Finding the strain along [1-100] under uniaxial stress that gives Nb2MoN3 (P-6m2) a chosen uniaxial stress

The aim here is to find the strain along [1-100] under uniaxial stress at which the uniaxial stress of Nb2MoN3 (P-6m2) reaches −6.183 GPa, to within 1.000 GPa. This was done with calculations using MACE-MPA-0 in MACE 0.3.16. In practice, runs were possible at the following settings and no others: -3, -1.5, +1.5 and +3 %.

I started at +1.5 %, which gives 4.921 GPa. It is known that more stretching needs more tensile stress. As the result up to this point was too high, this pointed towards −3 %, which gave −12.629 GPa. A straight line through the last two runs reaches the target at about −1.3 %. The nearest available setting is −1.5 %, which gives −5.903 GPa. Since this is within the tolerance, the search stopped at this point, having taken three runs.

For reference, every run is summarised in the following table in the order it was performed.

| strain (%) | uniaxial stress (GPa) |
|---|---|
| 1.5 | 4.921 |
| −3 | −12.629 |
| −1.5 | −5.903 |